This section determines the biaxial strain in the (010) plane at which the in-plane stress of TiO2 (Pbcn) reaches −8.6 GPa, within 1.0 GPa. The question is answered by calculations with PET-MAD-S 1.6 in UPET 0.3.1. The set of permitted settings comprises -3, -1.5, +1.5 and +3 % and nothing beyond these.

The search begins at −3 %, where the result is −11.0 GPa. The result so far is too low. The relation that more stretching needs more tensile stress determines the side on which the search continues, and the calculation at +1.5 % yields 5.6 GPa. As the target falls between the results for −3 % and +1.5 %, the next calculation is performed at −1.5 %, an intermediate setting. It returns −5.4 GPa. The settings −3 % and −1.5 % are adjacent among those available, and the target of −8.6 GPa lies between their results, yet neither result falls within the tolerance. The closer of the two is −3 %, with −11.0 GPa. Linear interpolation between the two results places the target at about −2.4 %.